For HfTi3O8 (C2/m), the question is which share of Ti replaced by Zr gives a lattice parameter b of 6.330 Å within 0.020 Å. It is answered with PBEsol calculations, run in Quantum ESPRESSO. Runs are possible at 0, 33.3, 66.7 and 100 %, and not at any setting in between.

A first run is made at 100 %. It gives 6.467 Å. The search began at the edge of the available settings, where the result came out too high. This leaves one direction open, and the run with 33.3 % gives 6.181 Å.

A linear estimate from the last two results places the target near 68 %, so the next run is at 66.7 %, the closest setting. It gives 6.331 Å. This is close enough to the target to fall within the tolerance, and the search finishes with three runs.

The table below lists every run described above, in the order in which it was made.

```
share replaced (%),b (Å)
100,6.467
33.3,6.181
66.7,6.331
```